TiSn3S8 (R-3m): finding the share of Sn replaced by Zr that gives the wanted density

Here we look for a share of Sn replaced by Zr that brings the density of TiSn3S8 (R-3m) to 3.62 g/cm³. The tolerance is 0.02 g/cm³. The runs use PET-OMat-S in UPET. Pick from 0, 33.3, 66.7 and 100 %. Those are the only settings we can run.

First run: at 100 %, we get 3.50 g/cm³. The first run sat at one end of the settings, and the value was too low. There is nowhere to go but the other way. So the next run uses 33.3 %, which gives 3.75 g/cm³. From the last two runs, a linear estimate puts the target at about 68 %. We take 66.7 %, the closest available. It gives 3.61 g/cm³. The search ends here, after three runs, since this result meets the target within the tolerance.